### Si2N2O (Cmc2_1): biaxial strain in the (100) plane required for a target band gap

The aim is the biaxial strain in the (100) plane that brings the band gap of Si2N2O (Cmc2_1) to 4.72 eV, within 0.02 eV. Calculations with PBEsol in VASP answer this. Runs exist for 0, +1, +2 and +3 % and for no other setting.

At 0 %, the first run yields 4.94 eV.

The first run used an extreme setting and gave a value above the target, so only settings on one side remain. The next is +1 %, which gives 4.83 eV.

From a straight line through the last two results, the target lies at about +2.0 %. We run at +2 %, the nearest setting available, and obtain 4.71 eV.

The target of 4.72 eV is thus met within tolerance, after three runs.